Calculations with PBE in SIESTA were run for SiGe3Sn2N8 (Pm) to find the biaxial strain in the (001) plane giving a minimum direct gap of 1.25 eV, within 0.01 eV. Only the settings -1, 0, +1 and +2 % were accessible to the calculations.

We started at 0 %, which gave 1.20 eV. Because the value was too low and one run could not tell the direction, the next run was placed at +1 %. It gave 1.13 eV. Drawing a straight line through the last two results gave about -0.7 % for the target. The run at -1 %, the nearest possible setting, gave 1.25 eV. That result was close enough to 1.25 eV, so the search stopped after three runs.